Selecting a crystal from crystals that contain gallium by its band gap

Which of 11 crystals that contain gallium has a band gap of 2.1 eV, to within 0.1 eV? To answer this, the band gap is calculated candidate by candidate with r2SCAN, using VASP 6.6.1. For every candidate the mean atomic mass is known in advance, and it is given in the table below.

| candidate | mean atomic mass (u) |
|---|---|
| GaIn3Te4 (I422) | 115.57 |
| Mg4Ga2Ag2Se7S (Pm) | 64.83 |
| Al2GaIn2P5 (R3m) | 50.82 |
| AlGa2In3Sb6 (Cm) | 103.45 |
| TaNbGa6 (P4/mmm) | 86.52 |
| Al2GaIn5Te8 (C2) | 107.41 |
| Na3GaF6 (Fm-3m) | 25.27 |
| Al2GaInN4 (Amm2) | 36.82 |
| Sc3AlGaN5 (Cmcm) | 30.16 |
| Ga2PbH2 (P-3m1) | 69.73 |
| AlGa (P4/mmm) | 48.35 |

Earlier results for crystals that contain gallium show that those with a higher mean atomic mass mostly have a smaller band gap, and this guides the choice of the next candidate. The calculation for Al2GaIn5Te8, the first candidate, yields 0.5 eV. Because the last result is too low, we move to TaNbGa6, whose mean atomic mass of 86.52 u is lower. The calculation yields 0.0 eV. For TaNbGa6 the result departs from the target instead of approaching it, so the mean atomic mass cannot be all that matters. The search goes on from here. To raise the value toward the target, a crystal with a lower mean atomic mass is chosen next: Al2GaIn2P5, at 50.82 u, which gives 1.6 eV. By a straight line through the last two results, the target lies near a mean atomic mass of 39.66 u. Al2GaInN4 comes closest among the rest (36.82 u) and gives 2.1 eV. This crystal thus meets the target within the tolerance, which concludes the search after four runs.